### Finding the biaxial strain in the (001) plane that gives ScVAs3I3 (Pm) a target density of states near the Fermi level

For ScVAs3I3 (Pm), the density of states near the Fermi level should come to 0.53 states/eV per atom, within 0.01 states/eV per atom. Calculations with PBE+D3(BJ) in GPAW 26.7.0 determine the biaxial strain in the (001) plane needed. Calculations are available only at the following settings: -2.4, -1.2, 0, +1.2 and +2.4 %.

The first run, at 0 %, gives 0.47 states/eV per atom. The result falls short of the target. A second run at +2.4 %, needed to find the direction, yields 0.52 states/eV per atom. With this value inside the tolerance, no further runs are needed.